### Finding the thickness of a hydrogen-capped film with (110) faces that sets the band gap of SiGe (zinc blende)

This search looks for the thickness of a hydrogen-capped film with (110) faces at which the band gap of SiGe (zinc blende) comes to 1.522 eV, within 0.050 eV. Each run uses PW91 in Quantum ESPRESSO. The structures used here were relaxed with PBEsol before these calculations were made. Only the values 3.9, 5.9, 7.8 and 9.8 Å can be sampled in the calculations.

The search begins at 9.8 Å, which gives 1.095 eV.
Run one used the outermost setting, and the value came out too low. The remaining settings are all on one side. The search moved to 7.8 Å. This run gave 1.254 eV.
The step went the right way. Going further, to 3.9 Å, gives 2.170 eV.
The target lies between the results at 3.9 Å and 7.8 Å. The next run is at 5.9 Å, between the two. It gives 1.543 eV.
This value is close enough to the target. The search is complete after four runs.